Which of the 14 crystals that contain tantalum has a transverse speed of sound of 1.743 km/s? A result within 0.090 km/s is accepted, and the transverse speed of sound is obtained for each candidate separately from PBE calculations in the unnamed plane-wave code. The table below lists the volume per atom of the candidates, taken from earlier calculations.

| candidate | structure | volume per atom (Å³) |
|---|---|---|
| Li2TaNbO6 | R-3 | 10.9 |
| TaIr3 | Cu3Au type | 15.1 |
| TaW3 | R-3m | 16.5 |
| HfTa3C4 | Pm-3m | 11.5 |
| TiTaC2 | P4/mmm | 10.7 |
| Sc2TaNbO8 | C2 | 11.3 |
| TaW3Si8 | I4/mmm | 13.9 |
| TaN | NiAs type | 10.7 |
| TaN | rock salt | 10.8 |
| ZrTa2 | Fmmm | 19.6 |
| Ta4SiC3 | Pm-3m | 12.7 |
| LuYTa2O8 | P2 | 12.5 |
| Li2TaPO6 | R-3 | 9.1 |
| TiTaN2 | P-3m1 | 10.4 |

The selection is guided by earlier results for crystals that contain tantalum, in which a larger volume per atom mostly accompanies a lower transverse speed of sound. For TaN (rock salt), taken first, the transverse speed of sound comes out as 2.664 km/s. This is too high, so a crystal with a larger volume per atom is taken next: TaW3Si8, whose volume per atom is 13.9 Å³. It gives 4.144 km/s. For TaW3Si8, the value departs from the target instead of approaching it, which shows that the volume per atom is not the only factor. The search goes on. Since the result exceeds the target, the next candidate should have a larger volume per atom. ZrTa2 is chosen (19.6 Å³), and 1.798 km/s is obtained. The crystal sought has thus been found, after three runs.